Aim: find the biaxial strain in the (001) plane at which Sc3InN4 (Pmm2) has a minimum direct gap of 2.726 eV (tolerance 0.007 eV). Method: GLLB-SC, run in GPAW. Geometries: taken from a prior relaxation with r2SCAN. We are restricted to 0, +1, +2 and +3 %. Any other setting cannot be run.

Starting at +3 % gives 2.610 eV. A value below the target at the end of the range leaves only one direction open. The run with +2 % comes next and gives 2.671 eV. The last two runs, joined by a straight line, meet the target at roughly +1.1 %. Using +1 %, the nearest available, gives 2.725 eV. This is close enough to 2.726 eV, so the search ends here, after three runs.